The question here is at which biaxial strain in the (0001) plane the density of Al5Co2 (P6_3/mmc) reaches 4.31 g/cm³, within 0.01 g/cm³. We answer it with PBEsol calculations in VASP. Only a fixed set of settings is available for runs, namely 0, +0.8, +1.6 and +2.4 %.

The first run, at 0 %, gives 4.45 g/cm³.

Running +1.6 % next gives 4.35 g/cm³. The choice of side comes from the fact that stretching a crystal usually lowers its density, and the value before it was too high.

A linear estimate based on the last two runs lands at about +2.24 %. The run at the nearest setting, +2.4 %, gives 4.29 g/cm³.

So the target of 4.31 g/cm³ is bracketed by two neighbouring settings, +1.6 % and +2.4 %, without either being close enough. The closest result is 4.29 g/cm³, for +2.4 %. A linear estimate between the two puts the crossing at about +2.13 %.